Target: a density of 6.47 g/cm³ for YN (rock salt), within 0.10 g/cm³. Setting: share of Y replaced by In. Method: r2SCAN+rVV10 in VASP. Calculations are available only at 0, 25, 50, 75 and 100 %.

The search begins at 75 %, with a result of 7.72 g/cm³. This is too high. One run does not show which way to go. A second run at 25 % gives 6.41 g/cm³. The result lies within the tolerance. The search ends after two runs. Interpolated, the setting for exactly 6.47 g/cm³ is about 27.3 %.